# Which of the crystals of space group R-3m has the mean nearest-neighbour distance we need

Goal: find, among 12 crystals of space group R-3m, a crystal whose mean nearest-neighbour distance is 2.4912 Å give or take 0.0400 Å. Method: PBEsol, code: VASP 6.6.1, one crystal per run.

Each candidate's mean atomic mass is known in advance and given below.

```
candidate	mean atomic mass (u)
Ga2TeSe	86.50
K4NiPt	68.36
Co4Ag3Pd	83.22
TiNb3Al4Ru8	77.69
VAlC2	25.49
Ni5Cu3	60.51
TiCu	55.71
TiNbSi2	49.24
NiAuO2	71.92
TiNbSe4	76.11
MgCdTe2	97.98
Sc2CO	29.48
```

Earlier results tell us that for crystals of space group R-3m, the mean nearest-neighbour distance is mostly larger when the mean atomic mass is higher. That guides the choice here.

First up is Sc2CO, with a result of 2.2583 Å.

The result is below the target. We move to a higher mean atomic mass and pick TiNbSi2 (49.24 u), which gives 2.5224 Å.

Target reached: TiNbSi2 comes out at 2.5224 Å, close enough to 2.4912 Å.